The question is which biaxial strain in the (0001) plane brings the mean nearest-neighbour distance of HfTiS4 (P-3m1) to 2.4607 Å, within 0.0020 Å. It is answered by PBE+D3(BJ) calculations carried out with VASP. Runs are available at -2, -1, 0, +1 and +2 % and at no intermediate or further settings.

At 0 %, the first calculation gives 2.4767 Å.

Because stretching a crystal usually moves its atoms apart, a value that is too high indicates which side to search. The next setting was −1 %, and the result was 2.4691 Å.

Drawing a straight line through the last two points puts the target near −2.1 %. The run at −2 %, the nearest available setting, gives 2.4617 Å.

Since this is close enough to 2.4607 Å, the search is complete.

All runs described above are summarised in the following table in chronological order.

| strain (%) | mean nearest-neighbour distance (Å) |
|---|---|
| 0 | 2.4767 |
| −1 | 2.4691 |
| −2 | 2.4617 |